The question is at which share of Si replaced by Ge the density of ZrSi2 (Cmcm) reaches 4.87 g/cm³, within 0.10 g/cm³. I answer it with r2SCAN calculations in the unnamed code. The settings open to me are 0, 12.5, 62.5, 87.5 and 100 %. Nothing in between can be run.

My first setting was 12.5 %, which gives 5.18 g/cm³.

Too high. A single run gives no direction, so I added a run at 0 % and got 4.87 g/cm³.

That meets the target within tolerance. I ended the search after two runs.